Target density for Sb2TeSe2 (R-3m): search over strain along [0001] under uniaxial stress

The aim is to find the strain along [0001] under uniaxial stress at which the density of Sb2TeSe2 (R-3m) reaches 5.883 g/cm³, within 0.006 g/cm³. This is determined by calculations with rVV10 in the unnamed code. Runs can be performed at -2, -1, 0, +1 and +2 %, and at no other setting.

Starting at 0 %, the calculation returns 5.852 g/cm³. It is known that stretching a crystal usually lowers its density. As the value was too low, the search moved to -2 %, and the result was 5.906 g/cm³.

The linear estimate from the last two runs is about -1.1 %. The run is made at -1 %, the nearest available setting, and gives 5.881 g/cm³. With 5.881 g/cm³ at -1 %, the target of 5.883 g/cm³ is met. In total, three runs were made.